To find the shear strain between [001] and [110] at which the mean nearest-neighbour distance of La2Al8Ni (P4/mmm) comes to 2.8116 Å (within 0.0020 Å), I ran PBE calculations in VASP 6.6.1. Runs were only possible at 0, +1.12, +2.25 and +3.38 %, so the answer is limited to those points.

First try: 0 %, which gives 2.8316 Å. With the first run at the end of the range already too high, the search could only move one way. Running +1.12 % gave 2.8249 Å. A straight line through the last two runs reaches the target at about +3.3 %. The nearest available setting is +3.38 %, which gives 2.8086 Å. Between +1.12 % and +3.38 % the target is crossed, so +2.25 % comes next. That gives 2.8168 Å. Neither +2.25 % nor +3.38 % gets within tolerance, although 2.8116 Å lies between their results and no setting sits between them. Best of the two is +3.38 % with 2.8086 Å. Linear interpolation suggests the target corresponds to about +3.0 %.